Screening crystals that contain ruthenium for a target density of states near the Fermi level

This brief searches 12 crystals that contain ruthenium for a density of states near the Fermi level of 0.980 states/eV per atom within 0.030 states/eV per atom. Candidates are calculated one by one with rSCAN in VASP. The geometries used were relaxed with PBEsol in advance.

Known values of mean atomic mass for all candidates are as follows.

```
candidate  structure  mean atomic mass (u)
Al3NiRu3          Cm                    63
PtRu3           R-3m                   125
La2AlRuO6     P4/mmm                    50
Fe2RuBiO6         R3                    52
Al4NiRu         R-3m                    45
ScRuBi2O6         R3                    66
BaSrRu2O6      Fm-3m                    52
HfPtRuSi2      I-4m2                   106
Fe2Ni2Ru        I4mm                    66
HfPdRuSi2      I-4m2                    88
RuWO5           I4mm                    52
CoIr3Ru2        Amm2                   140
```

Earlier results suggest that, within crystals that contain ruthenium, the density of states near the Fermi level is mostly higher where the mean atomic mass is higher. This informs the next choice.

A first calculation, for HfPdRuSi2, gives 0.371 states/eV per atom.

The last result is too low, so a crystal with a higher mean atomic mass comes next: CoIr3Ru2, at 140 u. It gives 0.961 states/eV per atom.

The result is close enough to the target, and the search among crystals stops here.